A net spin moment per atom of 0.583 μB, with a tolerance of 0.090 μB, is to be found among 13 films with (010) faces. Each candidate is calculated separately with r2SCAN in VASP. The crystal structures had been relaxed beforehand with PBEsol, a different method from the one used here.

Values of density of states near the Fermi level known from earlier calculations are listed below for each candidate:

```
candidate,crystal structure,film,DOS within 0.2 eV of the Fermi level (states/eV per atom)
Fe3Co2(010),Fmmm,7.9 Å,0.66
CoPt2Ir(010),–,"8 Å, Co at the surface",1.03
Fe3Co(010),Immm,5.9 Å,0.64
Zr2VN3(010),Immm,4.5 Å,0.44
V2CoSe4(010),C2/m,5.0 Å,0.29
VMo2Si5Ge(010),Cm,6.8 Å,0.47
CoNiCu(010),Imm2,8.8 Å,0.80
MnCoP(010),Pnma,3.4 Å,0.74
CoNiRu(010),Pmm2,12.5 Å,1.12
FeNiB2(010),Pmc2_1,3.9 Å,0.41
Fe2Co2NiPt(010),Amm2,3.6 Å,0.81
NbMnP(010),Pnma,7.1 Å,0.72
Zr2VCN2(010),Imm2,6.7 Å,0.22
```

Since earlier results for films with (010) faces show that a larger net spin moment per atom is mostly found together with a higher density of states near the Fermi level, the candidates were chosen accordingly.

Fe3Co2(010) was calculated first and gives 2.383 μB. This is too high, so a crystal with a lower density of states near the Fermi level is taken next: Zr2VCN2(010), with a density of states near the Fermi level of 0.22 states/eV per atom. It gives 0.095 μB. A straight line through the last two results puts the target at a density of states near the Fermi level of about 0.31 states/eV per atom. Of the remaining candidates, V2CoSe4(010) comes nearest (0.29 states/eV per atom), and it gives 0.290 μB. A linear estimate from the last two results places the target near a density of states near the Fermi level of 0.40 states/eV per atom. The closest remaining candidate is FeNiB2(010), at 0.41 states/eV per atom, which gives 0.544 μB. The result lies within tolerance, so this is the crystal being searched for.